The task is to find, among 8 crystals of space group Cm, a crystal whose effective hole mass is 0.42 mₑ, to within 0.05 mₑ. Each candidate is calculated in turn with RPBE in SIESTA. The crystal structures were relaxed beforehand with PBE, a different method from the one used for these values. The following table shows the minimum direct gap of the candidates, as found in earlier calculations.

| candidate | minimum direct gap (eV) |
|---|---|
| Ga2B2PN3 | 1.18 |
| MgZn6O7 | 1.25 |
| Si7Ge3 | 0.85 |
| Al2Ga2InSb5 | 0.35 |
| Na3Li2Ag3Se4 | 0.54 |
| Si3Ge | 0.49 |
| YAl2In2N5 | 1.49 |
| YSc4Al2InN8 | 2.48 |

Since earlier results for crystals of space group Cm show that a larger minimum direct gap mostly goes with a larger effective hole mass, we can use the minimum direct gap to guide the choice.

For the first candidate, MgZn6O7, the effective hole mass is 0.58 mₑ.

This is above the target. A smaller minimum direct gap should help. Ga2B2PN3 has a minimum direct gap of 1.18 eV, and its result is 0.46 mₑ.

With 0.46 mₑ, Ga2B2PN3 reaches the target of 0.42 mₑ, after two runs in all.